## Finding the right thickness of a film with (010) faces for a target density of states near the Fermi level of TiNbAl6 (C2/m)

For TiNbAl6 (C2/m), which thickness of a film with (010) faces brings the density of states near the Fermi level to 0.71 states/eV per atom, give or take 0.01 states/eV per atom? We find out by running r2SCAN in GPAW. For the structures, we relied on a prior relaxation with PBE. Keep in mind that the runs are limited to 3.8, 5.8, 7.7 and 9.6 Å.

The first run, at 3.8 Å, gives 0.81 states/eV per atom. We started at the edge of the range and landed too high. From here the search can only go one way, so we try 7.7 Å. This gives 0.58 states/eV per atom. Between 3.8 Å and 7.7 Å lies the answer, so we go to 5.8 Å next. The result is 0.71 states/eV per atom. That meets the target, so we stop after three runs.

Putting it all together, the runs appear below in the sequence they were carried out.

<table>
<tr><th>thickness (Å)</th><th>DOS within 0.2 eV of the Fermi level (states/eV per atom)</th></tr>
<tr><td>3.8</td><td>0.81</td></tr>
<tr><td>7.7</td><td>0.58</td></tr>
<tr><td>5.8</td><td>0.71</td></tr>
</table>